We determine, with PBEsol calculations in GPAW 26.7.0, the pressure that brings the mean nearest-neighbour distance of VMnSbAs (P3m1) to 2.5025 Å within 0.0020 Å. The available settings are limited to 0, 2, 4 and 6 GPa.

At 6 GPa, the first run yields 2.4698 Å.

Given that pressure usually brings the atoms closer together and that the present value is too low, the next run uses 2 GPa. Its result is 2.5015 Å.

With this result inside the tolerance, the search is complete after two runs.